Calculations with tblite, using GFN1-xTB, are employed to determine the strain along [111] under uniaxial stress at which the volume per atom of SiSn (zinc blende) equals 27.341 Å³ to within 0.020 Å³. Calculations are, however, available only at -1, 0, +1 and +2 %, so the answer must be drawn from these settings alone.

The calculation at 0 % returns 27.457 Å³.

−1 % is the setting taken next. The reasoning is straightforward: the value is at present too high, and stretching a crystal usually gives it more volume. At −1 % the calculation gives 27.348 Å³. This agrees with the target of 27.341 Å³ to within the tolerance, and the search ends after two runs.